Screening crystals that contain gallium for a set band gap

The task is to find, among 10 crystals that contain gallium, a crystal with a band gap of 2.073 eV give or take 0.100 eV. We work through the candidates one by one, using PBE+SOC in GPAW. The crystal structures had been relaxed beforehand with PBEsol. We already know the mean atomic mass of all candidates, as the following table shows.

```
candidate	structure	mean atomic mass (u)
Ga3SbP2	I-4m2	65.48
GaIn3Se4	I422	91.26
GaInSbAs	P3m1	95.31
AlGa2As3	Cc	65.20
Al3GaO6	R3	24.67
AlGaAsN	P3m1	46.41
Al2GaN3	P3m1	27.62
Ga2AsP	R3m	61.34
GaN	wurtzite	41.87
GaInP2	P4/mmm	61.62
```

For crystals that contain gallium, earlier results point to an opposite trend: a higher mean atomic mass mostly means a smaller band gap. That trend guides our choice. Starting with Ga2AsP, we find a band gap of 0.975 eV. We are too low, which points to a crystal with a lower mean atomic mass. With 46.41 u, AlGaAsN fits, and it gives 0.000 eV. With AlGaAsN we ended up further from the target, contrary to the rule of thumb. Clearly mean atomic mass does not decide everything, and we continue. We are too low, which points to a crystal with a lower mean atomic mass. With 24.67 u, Al3GaO6 fits, and it gives 4.864 eV. From a straight line through the previous two results, the target should sit at a mean atomic mass near 37.14 u. The best match left is GaN, whose mean atomic mass is 41.87 u, and it gives 2.051 eV. With that, this crystal meets the target of 2.073 eV, and no further candidates need checking.